At which biaxial strain in the (0001) plane does the mean nearest-neighbour distance of MgZnO2 (R-3m) hit 2.1306 Å, within 0.0020 Å? We find out by running revPBE calculations in GPAW. Keep in mind that the calculations can only be done at -2.4, -1.6, -0.8 and 0 %.

We start at 0 % and get 2.1515 Å.
So far the result is too high. We know that stretching a crystal usually moves its atoms apart, so that points to −1.6 % as the next setting. It gives 2.1337 Å.
We are heading the right way, just not far enough yet. At −2.4 % the result is 2.1249 Å.
The search ends without a match. −2.4 % and −1.6 % are neighbouring settings whose results bracket 2.1306 Å, yet both miss the tolerance. Best available: −1.6 %, with 2.1337 Å. Interpolating linearly between them gives about −1.88 %.